Adjusting the pressure until SrCaPI (Pmm2) has the required mean nearest-neighbour distance

The question is which pressure gives SrCaPI (Pmm2) a mean nearest-neighbour distance of 2.77 Å, to within 0.01 Å. I answered it with MACE-MPA-0 calculations in MACE. Runs are only available at 0, 1.5, 3 and 4.5 GPa.

A first run at 0 GPa gives 2.89 Å. Since pressure usually brings the atoms closer together and the value so far is too high, 1.5 GPa is the next setting to try. It gives 2.84 Å. The last two runs, joined by a straight line, put the target near 3.6 GPa. The closest available, 3 GPa, gives 2.80 Å. Drawing a straight line through the last two results gives about 4.1 GPa. At 4.5 GPa, the closest setting, the result is 2.77 Å. This is within the tolerance, and the search is done.